There are 15 candidates, all crystals that contain silicon. The goal is a maximum zone-centre phonon frequency without LO shift of 394 cm⁻¹, with a tolerance of 20 cm⁻¹. Calculations use PET-MAD-S 1.6 in UPET, one crystal at a time.

Earlier calculations supply the mean nearest-neighbour distance for each candidate. The table below gives them.

```
candidate,structure,mean nearest-neighbour distance (Å)
Hf2Nb3SiCN3,Imm2,2.234
VWSi3Ge,Cm,2.572
ZrSiC2,R3m,1.973
WSiC2,P-4m2,1.925
TiV2Si6,C222,2.480
Pt2SiGe,Pmc2_1,2.446
Al2CuSiN4,P-6m2,1.857
Zr2RuSi,P6_3/mmc,2.713
ZrSi3Ge2C2,P3m1,2.118
Ti5SiN8,R-3m,1.948
Si4Ge5Sn2C,Cm,2.310
TiNbSiC,R3m,2.280
LaYSi,I4/mmm,3.080
ZrSi2Ge3N8,C2,1.775
Si7Ge5,Cm,2.378
```

Among crystals that contain silicon, a larger mean nearest-neighbour distance mostly goes with a lower maximum zone-centre phonon frequency without LO shift. Earlier results show this. The choice of candidate follows it. The search starts with ZrSiC2. The result is 777 cm⁻¹. The result is too high. Next is Zr2RuSi, with a larger mean nearest-neighbour distance (2.713 Å). It gives 392 cm⁻¹. This is the crystal sought. The search ends after two runs.